This problem asks for the strain along [1-100] under uniaxial stress that brings the volume per atom of GaIn3P4 (P3m1) to 24.18 Å³, within 0.02 Å³. Each run is a PBEsol calculation in Quantum ESPRESSO 7.5. A run may be performed at each of the settings -1, 0, +1 and +2 %, but at no other setting.

The first run, at 0 %, gives 24.00 Å³.

The current value is too low. It is known that stretching a crystal usually gives it more volume, so the search continues with +2 %, which yields 24.25 Å³.

A linear estimate from the last two results places the target at about +1.4 %. The closest setting available, +1 %, gives 24.14 Å³.

The target of 24.18 Å³ lies between the results for +1 % and +2 %, which are neighbouring settings, but neither result is within the tolerance. The closer of the two is +1 %, with 24.14 Å³. A straight line between the two results reaches the target at about +1.4 %.